## Selecting from crystals that contain aluminium by volume per atom

We searched 8 crystals that contain aluminium for one with a volume per atom of 21.1 Å³, to within 0.5 Å³. Candidates were calculated one after the other with PBE in VASP. The mean atomic mass of every candidate is known in advance and is listed below.

| candidate | structure | mean atomic mass (u) |
|---|---|---|
| SrAlO | P4/nmm | 44 |
| Al2GaP3 | P4mm | 36 |
| AlH7 | Fm-3m | 4 |
| Na4AlO | P4/mcc | 22 |
| Y2AlN3 | R-3m | 41 |
| Al3H8 | P-3m1 | 8 |
| AlRu | R-3m | 64 |
| AlH4 | I4/mmm | 6 |

Among crystals that contain aluminium, a higher mean atomic mass mostly goes with a larger volume per atom, according to earlier results. This guides which candidate to try next. We started with Al3H8, which gives 9.4 Å³. This is too low, so the next candidate should have a higher mean atomic mass. We chose Y2AlN3, with a mean atomic mass of 41 u, which gives 18.7 Å³. A straight line through the last two results puts the target at a mean atomic mass of about 50 u. Of the candidates left, SrAlO comes nearest (44 u), and it gives 21.0 Å³. This crystal therefore meets the requirement, and no further candidates need to be calculated.